We determine the biaxial strain in the (001) plane for which the density of Ta6AlAg (Pm-3) comes to 15.14 g/cm³, within 0.02 g/cm³, by a sequence of calculations with LDA in VASP 6.6.1. At settings other than -0.75, 0, +0.75 and +1.5 %, no runs could be done.

At 0 %, the first calculation yields 15.00 g/cm³.

It is known that stretching a crystal usually lowers its density. With the current value too low, the search therefore moves to -0.75 %, where the result is 15.14 g/cm³. The deviation from the target is now within the tolerance, and the search is concluded.